## Candidates from films with (110) faces with a prescribed work function

The aim of this search is to identify, among 11 films with (110) faces, one whose work function equals 4.205 eV to within 0.070 eV. Each candidate was calculated individually with VASP 6.6.1 at the PBEsol level. The table below gives the mean nearest-neighbour distance of each candidate, taken from earlier calculations.

<table>
<tr><th>candidate</th><th>crystal structure</th><th>film</th><th>mean nearest-neighbour distance (Å)</th></tr>
<tr><td>Ni4W(110)</td><td>I4/m</td><td>12.0 Å</td><td>2.470</td></tr>
<tr><td>V2Ni3Pt3Si3Ge(110)</td><td>–</td><td>7 Å, V at the surface</td><td>2.358</td></tr>
<tr><td>NaBi(110)</td><td>P4/mmm</td><td>14.4 Å</td><td>3.265</td></tr>
<tr><td>BaMg2Tl(110)</td><td>Heusler</td><td>8.1 Å</td><td>3.247</td></tr>
<tr><td>BeAlB(110)</td><td>–</td><td>9 Å, Al at the surface</td><td>2.104</td></tr>
<tr><td>AlGaAu(110)</td><td>half-Heusler</td><td>6.4 Å</td><td>2.607</td></tr>
<tr><td>Fe3Co(110)</td><td>P4/mmm</td><td>7.9 Å</td><td>2.387</td></tr>
<tr><td>MgIn(110)</td><td>P4/mmm</td><td>18.3 Å</td><td>3.147</td></tr>
<tr><td>NiSi2(110)</td><td>fluorite</td><td>3.8 Å</td><td>2.291</td></tr>
<tr><td>HfN(110)</td><td>rock salt</td><td>9.5 Å</td><td>2.182</td></tr>
<tr><td>FeNi(110)</td><td>P4/mmm</td><td>8.7 Å</td><td>2.438</td></tr>
</table>

Previous results for films with (110) faces show a general tendency for the work function to be smaller when the mean nearest-neighbour distance is larger, and candidates were chosen with this in mind.

Starting with BaMg2Tl(110), the calculated work function is 3.130 eV.

Being below the target, this result points to a smaller mean nearest-neighbour distance. AlGaAu(110), with 2.607 Å, was therefore calculated next and gives 4.594 eV.

Since the result is too high, a candidate with a larger mean nearest-neighbour distance was selected, namely MgIn(110) (3.147 Å), which gives 3.959 eV.

The search ended without success. Judging from the values already computed and from the rule by which candidates were chosen, a suitable crystal would have its mean nearest-neighbour distance in the range 2.607 Å to 3.147 Å. No remaining candidate meets this condition. Of those calculated, MgIn(110) came closest, at 3.959 eV.